We want the pressure that brings the mean nearest-neighbour distance of Fe3Pt (Cu3Au type) to 2.6525 Å, to within 0.0030 Å. Calculations with RPBE in GPAW are used to find it. The workflow can run calculations only at 0, 3, 6, 9 and 12 GPa.

At 6 GPa, the first calculation gives 2.6430 Å.

So far the result is too low, and pressure usually brings the atoms closer together. The search therefore moves to 3 GPa, on the side that corrects this, and obtains 2.6578 Å.

No available setting meets the tolerance. The neighbouring settings 3 GPa and 6 GPa bracket the target of 2.6525 Å, yet both miss it. Of these, 3 GPa comes closest with 2.6578 Å. Interpolating linearly between their results puts the target at about 4.1 GPa.